I ask at which biaxial strain in the (001) plane the density of PdH12N6O4 (C2/m) reaches 2.21 g/cm³, within 0.01 g/cm³, and answer it with rev-vdW-DF2 calculations in VASP 6.6.1. I can only run calculations at the following settings: 0, +1.2, +2.4 and +3.6 %.

At +3.6 % the result is 2.09 g/cm³. With the value too low at this point, I use the fact that stretching a crystal usually lowers its density. Accordingly I run +2.4 % next, which gives 2.13 g/cm³. On a straight line through the last two runs the target lies at about 0.0 %, so I go to 0 %, the nearest setting on offer. It gives 2.21 g/cm³. This is within the tolerance, so I stop here.